Goal: find which of 12 crystals of two elements has a density of 4.94 g/cm³, within 0.20 g/cm³. We calculate the density one candidate at a time with revPBE in VASP 6.6.1.

For guidance we list the known mean atomic mass of each candidate:

```
candidate    structure  mean atomic mass (u)
SnAs         rock salt                 96.82
InHg         rock salt                157.70
Na3Bi         P6_3/mmc                 69.49
CdO          rock salt                 64.20
ScGe              Cmcm                 58.79
NaCl          wurtzite                 29.22
CaO          rock salt                 28.04
AlNi         CsCl type                 42.84
Al2Cu           P4/mmm                 39.17
MnF2            rutile                 30.98
RhO2          fluorite                 44.97
GaF        zinc blende                 44.36
```

Among crystals of two elements, a higher mean atomic mass mostly goes with a higher density, according to earlier results. The search uses this to pick candidates.

1. InHg goes first, with a density of 8.53 g/cm³.
2. We need a lower value and turn to SnAs, with a lower mean atomic mass of 96.82 u. It returns 6.45 g/cm³.
3. The linear estimate from the last two results points to a mean atomic mass near 52.62 u. The closest remaining candidate is ScGe, at 58.79 u. Result: 4.94 g/cm³.

This is the crystal we want, and the search ends.